**Searching crystals of space group Pm for a wanted Young's modulus**

The task is to find, among 10 crystals of space group Pm, a crystal with a Young's modulus of 258.1 GPa within 6.0 GPa. We calculate one candidate after another with PET-OMat-S, using UPET.

Each candidate's formation energy is known from earlier calculations. The values are as follows.

| candidate | formation energy (eV/atom) |
|---|---|
| V2Pd2Si3Ge | −0.34 |
| ZrNb3Si4 | −0.66 |
| Cu3TeSe | −0.07 |
| Ni3IrSi2Ge2 | −0.42 |
| CsK3Ag2Bi2 | −0.32 |
| Al2GaIn3As6 | −0.31 |
| Pd3IrSi4 | −0.58 |
| AlInAg2Se4 | −0.45 |
| Pd3PtSi3Ge | −0.53 |
| Zr4Sb5P3 | −0.59 |

For crystals of space group Pm, earlier results link a higher formation energy to a lower Young's modulus in most cases, and this guides the choice.

We start with V2Pd2Si3Ge, whose Young's modulus comes out at 177.5 GPa. Since the last value is too low, the next candidate is Pd3PtSi3Ge, with a lower formation energy of −0.53 eV/atom. We obtain 146.3 GPa. With Pd3PtSi3Ge, the result moves the wrong way, contrary to the rule of thumb. This shows that more than the formation energy matters, so we keep searching. To raise the result, we look for a crystal with a lower formation energy. Zr4Sb5P3, at −0.59 eV/atom, gives 92.8 GPa. The rule of thumb fails for Zr4Sb5P3, whose result lies further from the target. Clearly the formation energy does not tell the whole story, and the search goes on. Since the last value is too low, the next candidate is ZrNb3Si4, with a lower formation energy of −0.66 eV/atom. We obtain 255.7 GPa. The result falls within the tolerance, so this is the crystal the search is after.